Which of 10 crystals that contain zinc reaches a Young's modulus of 188 GPa, to within 8 GPa? Candidates are calculated in turn with WC in GPAW 26.7.0. For each candidate, the volume per atom is known from earlier calculations and appears in the following table.

<table>
<tr><th>candidate</th><th>volume per atom (Å³)</th></tr>
<tr><td>ZrZn3 (Cu3Au type)</td><td>16.087</td></tr>
<tr><td>ZnO (rock salt)</td><td>9.708</td></tr>
<tr><td>HfZn (CsCl type)</td><td>17.348</td></tr>
<tr><td>VZn3 (Cu3Au type)</td><td>13.385</td></tr>
<tr><td>ZnTe (wurtzite)</td><td>27.777</td></tr>
<tr><td>ZnAg (CsCl type)</td><td>15.209</td></tr>
<tr><td>Mg3ZnO4 (Pm-3m)</td><td>9.487</td></tr>
<tr><td>ZnCu (CsCl type)</td><td>12.403</td></tr>
<tr><td>NbZn3 (Cu3Au type)</td><td>14.613</td></tr>
<tr><td>Mg3ZnO4 (P4/mmm)</td><td>9.486</td></tr>
</table>

Earlier results for crystals that contain zinc show that those with a larger volume per atom mostly have a lower Young's modulus, and this guides the choice of candidates.

1. For ZnCu, the first candidate, the result is 100 GPa.
2. The next candidate, Mg3ZnO4 (P4/mmm), has a smaller volume per atom of 9.486 Å³, chosen because the last result was too low. Its result is 269 GPa.
3. A linear estimate from the last two results places the target near a volume per atom of 10.884 Å³. The closest remaining candidate is ZnO (9.708 Å³), which yields 189 GPa.

This crystal is the one sought, which ends the search after three runs.